The aim is to identify, among 16 crystals of space group R-3 that contain oxygen, a crystal with a density of 7.9 g/cm³ within 0.2 g/cm³, calculating the density of one candidate after another with PBE in SIESTA.

The mean atomic mass of every candidate is already known and is listed below.

```
candidate,mean atomic mass (u)
HfWH2O6,46.03
VMnO3,30.78
Ba2LaSbO6,63.13
La2ZnNiO6,49.79
KNbO3,36.00
Li2NbBiO6,41.18
SnPbBi2O6,83.99
Li8ZrO6,16.18
La2CrAlO6,45.28
LiBiO3,52.78
Ti2SnPbO6,51.76
CuSnO3,46.05
LiNbO3,29.57
NaNbO3,32.78
TiCrO3,29.57
Ba2TaBiO6,76.06
```

For crystals of space group R-3 that contain oxygen, earlier calculations indicate that where the mean atomic mass is higher, the density is mostly higher as well. This trend steers the search.

1. The crystal Li2NbBiO6 comes first, and its density turns out to be 5.7 g/cm³.
2. The value is too low, which points to a higher mean atomic mass. The next choice, Ba2TaBiO6 at 76.06 u, yields 7.8 g/cm³.

This meets the target of 7.9 g/cm³ within the tolerance, so this crystal is the match, after two runs.